Goal: find, among 8 crystals of space group Cm that contain oxygen, a crystal whose effective electron mass is 0.524 mₑ within 0.010 mₑ. Calculations use r2SCAN+rVV10 in VASP, one candidate at a time. No relaxation was part of these runs. The structures had already been relaxed with r2SCAN. Known band gaps of the candidates, taken from earlier calculations:

| candidate | band gap (eV) |
|---|---|
| AlGaIn2O6 | 2.4 |
| Sc2AlGaO6 | 4.6 |
| Mg2ZnCd5O8 | 0.8 |
| Pb4TeSO10 | 2.1 |
| Lu2AlGaO6 | 3.8 |
| Mg3Zn3Cd2O8 | 1.0 |
| ZrHfGe2O8 | 4.2 |
| HfSi2Ge4SnO16 | 2.9 |

Guiding the choice: in earlier results for crystals of space group Cm that contain oxygen, those with a larger band gap mostly had a larger effective electron mass. Lu2AlGaO6 is calculated first and gives 0.371 mₑ. Since this falls short, a candidate with a larger band gap is chosen: Sc2AlGaO6 (4.6 eV), which returns 0.526 mₑ. This is the crystal we were looking for, so the search stops here.